I am searching for the biaxial strain in the (10-10) plane that brings the band gap of Zn2GeSnO6 (R3) to 1.427 eV, within 0.010 eV. Each run is a PBEsol calculation in VASP. The settings open to me are -0.75, 0, +0.75 and +1.5 %, and nothing else.

I started at 0 % and got 1.402 eV.

That is too low, and one run does not tell me which way to go, so I made a second run at +0.75 %. It gives 1.303 eV.

Wrong direction. Next is -0.75 %, on the other side, which gives 1.469 eV.

End of search, no setting found. The results for the neighbouring settings -0.75 % and 0 % bracket 1.427 eV, yet both miss the tolerance. Best is 0 %, giving 1.402 eV. By linear interpolation the target would sit near -0.28 %.